Calculations with PBE+D3(BJ) in GPAW are used to establish the biaxial strain in the (0001) plane that gives MoSeS (P-6m2) a density of 5.882 g/cm³, to within 0.020 g/cm³. The available settings are restricted to 0, +1.2, +2.4 and +3.6 %.

The first run, at 0 %, gives 6.223 g/cm³. So far the value is too high. It is known that stretching a crystal usually lowers its density, and the search is therefore moved to +1.2 %, where 6.102 g/cm³ results. A linear estimate from the last two results places the target near +3.4 %. The closest setting available is +3.6 %, which yields 5.872 g/cm³. The tolerance is met, and no further runs are needed. In all, three runs were made.